At which strain along [100] under uniaxial stress does NbWO4 (Cmmm) attain a transverse strain of 0.25 %, within 0.03 %? The question was addressed by a series of PBEsol calculations in VASP. Calculations are available only at -1.5, -0.75, +0.75 and +1.5 %.

The first setting tested was +0.75 %, giving -0.12 %. As the result is too low and a crystal that is stretched in one direction usually shrinks across it, the search was moved accordingly. With -1.5 %, 0.31 % was obtained. Since the target is bracketed by the runs at -1.5 % and +0.75 %, the next run was placed at -0.75 %, giving 0.17 %. It was found that 0.25 % falls between the results for -1.5 % and -0.75 %, which are neighbouring settings, while neither result is within the tolerance. The search was therefore ended without a match. -1.5 % is the closest, at 0.31 %. A linear estimate places the target at about -1.18 %.

The following table collects every run described in this section, ordered as they were made.

```json
[
  {"strain (%)": 0.75, "transverse strain (%)": -0.12},
  {"strain (%)": -1.5, "transverse strain (%)": 0.31},
  {"strain (%)": -0.75, "transverse strain (%)": 0.17}
]
```